I sought the pressure at which the lattice parameter b of Al3Ga3As2N4 (Amm2) reaches 3.1331 Å within 0.0100 Å, using PBEsol calculations in VASP. Calculations can be carried out only at the following settings: 0, 5, 10 and 20 GPa.

I began at 0 GPa and obtained 3.2031 Å.

The value obtained so far was too high. Since pressure usually shortens the lattice parameters, I chose 5 GPa as the next setting, which gave 3.1378 Å. The result agrees with the target within the tolerance, and the search was complete after two runs.